# Adjusting uniaxial strain along z to reach a chosen energy above the undeformed crystal in Cu (fcc)

Task: set the uniaxial strain along z so that the energy above the undeformed crystal of Cu (fcc) is 2.9 meV/atom, within 0.3 meV/atom. Method: r2SCAN. Program: the unnamed code. Only the settings +0.5, +1, +1.5, +2, +2.5 and +3 % can be computed.

Start at +2.5 %. The run gives 4.3 meV/atom. Result so far: too high. From physics, the energy rises as the crystal is deformed further. The search therefore continues with +1 %, which gives 0.7 meV/atom. Between +1 % and +2.5 % the value crosses the target. A run at +2 % follows and gives 2.8 meV/atom. The result is close enough to the target. No further run is needed.